Finding the right biaxial strain in the (0001) plane for a chosen band gap in Zn3GeO4 (R3m)

At which biaxial strain in the (0001) plane does the band gap of Zn3GeO4 (R3m) reach 0.31 eV, within 0.01 eV? Calculations with rev-vdW-DF2 in VASP can answer this. Runs were possible at a fixed set of settings only. These were -1, -0.5, 0, +0.5 and +1 %.

The first run is at 0 %. It gives 0.24 eV. That is too low. One run does not show which way to go, so we try -0.5 %. It gives 0.28 eV. Fitting a straight line to the last two runs gives about -0.87 %. So the next run is at -1 %. It gives 0.31 eV. This is close enough to the target of 0.31 eV. The search stops after three runs.